### Minimum direct gap as a selection criterion for crystals that contain calcium

Among 12 crystals that contain calcium we look for a crystal whose minimum direct gap is 6.3 eV to within 0.2 eV. Each candidate is calculated separately with MS2, using VASP. Before these calculations, the structures had been relaxed with a different method, PBEsol. The mean atomic mass of each candidate is known beforehand. The values are:

```
candidate,structure,mean atomic mass (u)
Ca2NbBiO6,Pmm2,48
Ca3SbN,Pm-3m,51
Ca2ZrTiO6,P4mm,32
Ca3BiN,Pm-3m,69
Ca4BiSbO,I4mm,72
CaSb2O6,P-31m,42
Ca4SbAsO,I4mm,53
CaCl2,Pnnm,37
CaHfO3,cubic perovskite,53
CaMoO4,I4_1/a,33
Ca2MgCdI2N2,Cmm2,62
Ca2ZnCl2O2,I4/mmm,35
```

For crystals that contain calcium, earlier results suggest that a higher mean atomic mass usually comes with a smaller minimum direct gap, so the choice follows that trend.

First, CaHfO3 is calculated, with a minimum direct gap of 4.4 eV.

The last value is too low. Choosing a lower mean atomic mass leads to CaCl2, with a mean atomic mass of 37 u, which gives 6.2 eV.

Its result lies within the tolerance, so this is the crystal that was looked for.